## Screening of crystals that contain yttrium by shear modulus

This section looks for a shear modulus of 31.3 GPa, to within 2.0 GPa, among 14 crystals that contain yttrium. The shear modulus of each candidate is computed separately with MACE-MPA-0 in MACE.

Values of the volume per atom for all candidates were available from earlier calculations and are collected below.

```
candidate  structure  volume per atom (Å³)
YTaSiGe       Pmc2_1                  18.5
YZn        CsCl type                  22.9
Y4Bi3Sb        Pm-3m                  31.5
YAlSi2O7          C2                  11.3
LiYSO           P3m1                  18.1
YRe2SiB         Cmcm                  16.2
K2Y2S3O           Pm                  24.3
Y2O3            Pbcn                  14.5
KYTi2O6       P4/mmm                  11.8
YAlInN3         P3m1                  12.1
YTaW4          F-43m                  18.7
YSbO4       I4_1/amd                  15.2
YInCu2O4       P-3m1                  15.3
Y5Al3O12         P-1                  11.6
```

Among crystals that contain yttrium, a larger volume per atom has mostly gone with a lower shear modulus in earlier results, and the search uses this as a guide.

Starting with YRe2SiB, the result is 60.3 GPa. The value is too high, so we turn to YZn, whose volume per atom is larger at 22.9 Å³. Its result is 31.2 GPa. The crystal matches the target value 31.3 GPa within the tolerance, which ends the search.